Tuning the mean nearest-neighbour distance of HfSe2 (CdI2 type) by adjusting the strain along [11-20] under uniaxial stress

The target is a mean nearest-neighbour distance of 2.6635 Å for HfSe2 (CdI2 type), to within 0.0004 Å. Runs with PET-MAD-S 1.6+D3(BJ) in UPET at different values of the strain along [11-20] under uniaxial stress are used to locate it. The calculations are restricted to the following settings: -1.5, -1, -0.5 and 0 %.

The initial setting is −1.5 %, and it gives 2.6543 Å. Because stretching a crystal usually moves its atoms apart, a result that is too low tells us which side of the range to try next. We therefore choose −0.5 % and obtain 2.6602 Å. Based on a linear estimate through the last two runs, the target should lie at about +0.06 %. At 0 %, the nearest available setting, the result is 2.6632 Å. The search is therefore complete after three runs.